For ZrTi3Si4 (Pm), the task is to tune the pressure until the lattice parameter b is 3.6467 Å, within 0.0030 Å. Each setting is calculated with r2SCAN in VASP. The calculations can be done at 0, 2, 4 and 8 GPa and at no other settings.

A first run at 0 GPa yields 3.6749 Å. Our current value was too high. Physics helps here: pressure usually shortens the lattice parameters. That fixes the side of the next setting, 4 GPa, and the run there gave 3.6474 Å. This result is inside the tolerance, so the search is complete.